The target is an electron affinity of 3.210 eV for SiGe (wurtzite), with a tolerance of 0.008 eV. We vary the thickness of a hydrogen-capped film with (10-10) faces and compute each setting with HSE06@PBE in GPAW 26.7.0. The crystal structures stem from an earlier relaxation with PBEsol. We restrict the calculations to the settings 6.8, 10.1, 13.5 and 16.9 Å, since the setup admits no others.

We begin with a run at 13.5 Å. It gives 3.347 eV. This is too high, and one run does not show which way to go, so we make a second run at 6.8 Å. It gives 3.215 eV. The value falls within the tolerance. We stop the search.